The aim is to find the biaxial strain in the (001) plane at which Fe3Ni4Hg (Pmmm) has a volume per atom of 12.41 Å³, to within 0.01 Å³. Calculations were performed with PBE using VASP 6.6.1. The search is restricted to the computed settings, namely -0.8, 0, +0.8 and +1.6 %.

A first calculation at 0 % gives 12.48 Å³. As stretching a crystal usually gives it more volume, and the value obtained so far was too high, the search continued with -0.8 %. The result was 12.41 Å³. As the result falls within the tolerance, the search is complete.